Calculations with EAM in LAMMPS 22 Jul 2025 are made for one candidate at a time, to find which of 10 crystals of space group Pmm2 has a longitudinal speed of sound of 7.2 km/s within 0.1 km/s. Each candidate is listed below with its mean atomic mass, known in advance.

| candidate | mean atomic mass (u) |
|---|---|
| CoNiPt2 | 126.95 |
| Fe8Co4Ni3Pd | 60.31 |
| Fe3Co2Ni7 | 58.02 |
| Fe2Ni3Pd2Pt | 86.96 |
| FeCo7 | 58.55 |
| AgAuPt2 | 173.75 |
| NiPd2Pt | 116.65 |
| Co2Ni6Pd3Pt | 82.03 |
| Ag2AuPd | 129.78 |
| TiAl3 | 32.20 |

Among crystals of space group Pmm2, a lower longitudinal speed of sound is mostly seen where the mean atomic mass is higher, according to earlier results. This guides the selection.

For NiPd2Pt, taken first, the longitudinal speed of sound is found to be 4.6 km/s. As the value is too low, Fe3Co2Ni7 is calculated next, its mean atomic mass being lower at 58.02 u. The result is 5.3 km/s. The value lies below the target. The next candidate, TiAl3, has a lower mean atomic mass (32.20 u) and yields 7.2 km/s. With this result, the search is concluded. This crystal meets the target.